Point defects in crystals that contain gallium: selection by maximum gap near the Fermi level

Search across 10 point defects in crystals that contain gallium. Target maximum gap near the Fermi level: 0.320 eV ± 0.070 eV. Each candidate is run with PBEsol in VASP.

Earlier calculations supply distance to the site's neighbours for all candidates, listed below.

| candidate | crystal structure | defect | mean distance to neighbours (Å) |
|---|---|---|---|
| Al2Ga3InN6 | P3m1 | Mg-doped, cell of 36 atoms | 2.075 |
| Al2GaInO6 | R3 | Cd-doped, cell of 40 atoms | 2.233 |
| GaN | wurtzite | B-doped, cell of 36 atoms | 1.654 |
| Ga2O3 | C2/m | 12.5% Hg | 2.125 |
| Al3Ga3As4P2 | P3m1 | Pb-doped, cell of 36 atoms | 2.712 |
| AlGa5PN5 | R3 | Si-doped, cell of 24 atoms | 1.883 |
| Ga2InP3 | P3m1 | Sn-doped, cell of 24 atoms | 2.548 |
| Al2Ga2SbAs3 | C2 | Si-doped, cell of 32 atoms | 2.422 |
| Al2GaInSb4 | Cm | 12.5% Te | 2.823 |
| Al3Ga2P5 | Imm2 | Sn-doped, cell of 30 atoms | 2.520 |

Earlier results for point defects in crystals that contain gallium show that a larger distance to the site's neighbours mostly comes with a smaller maximum gap near the Fermi level. This guides the choice of candidate.

1. Starting point Si-doped Al2Ga2SbAs3, result 0.583 eV.
2. This is too high, so a crystal with a larger distance to the site's neighbours comes next: Sn-doped Al3Ga2P5, whose distance to the site's neighbours is 2.520 Å. It gives 1.398 eV.
3. Sn-doped Al3Ga2P5 breaks the rule of thumb. Other factors besides distance to the site's neighbours matter here. Result too high. Next candidate Al2GaInSb4 with 12.5% Te, distance to the site's neighbours 2.823 Å, larger than before. Result 0.299 eV.

Target met. This crystal ends the search after three runs.